Which of these 13 bismuth-doped crystals that contain selenium has a substitution energy of 1.1 eV, within 0.1 eV? Each candidate is calculated in turn, with PBE in the unnamed code.

Earlier calculations give the distance to the site's neighbours of each candidate:

```
candidate   crystal structure                             defect  mean distance to neighbours (Å)
SnPb2Se3                P-3m1         Bi-doped, cell of 24 atoms                            3.019
Ta2PdSe3S3                  –  Bi-doped, sheet, cell of 27 atoms                            2.925
GaSe                        –  Bi-doped, sheet, cell of 36 atoms                            2.787
Pb5Se3S2                 C2/m         Bi-doped, cell of 30 atoms                            2.952
AlGaCu2Se4                I-4         Bi-doped, cell of 32 atoms                            2.661
BeCdTeSe                 P3m1         Bi-doped, cell of 36 atoms                            2.452
CdHgTeSe                  R3m         Bi-doped, cell of 28 atoms                            2.863
Sb4Te4SeS                  P1         Bi-doped, cell of 30 atoms                            3.059
TeSe5                      P1         Bi-doped, cell of 30 atoms                            2.756
KSbSe2                   P2/c         Bi-doped, cell of 32 atoms                            2.947
Cd2SeS                     Pm         Bi-doped, cell of 32 atoms                            2.855
Cu2GeSe3                 Imm2         Bi-doped, cell of 30 atoms                            2.815
Zn3SeS2                  P3m1         Bi-doped, cell of 48 atoms                            2.631
```

Earlier data on bismuth-doped crystals that contain selenium help here. Those with a larger distance to the site's neighbours tend to have a lower substitution energy. So the distance to the site's neighbours points to the next candidate.

For Bi-doped BeCdTeSe, the first candidate, the calculation gives 2.9 eV.

Too high. Next comes a crystal with a larger distance to the site's neighbours, Bi-doped TeSe5 (2.756 Å). Result: 0.1 eV.

By a linear estimate the target lies at a distance to the site's neighbours near 2.647 Å. Among those left, Bi-doped AlGaCu2Se4 is closest (2.661 Å). Its result: 2.2 eV.

Summary of the search. Expected range of the distance to the site's neighbours: 2.661 Å to 2.756 Å. Untried candidates in that range: none. Closest result: Bi-doped TeSe5, with 0.1 eV. The search ends without finding the wanted crystal.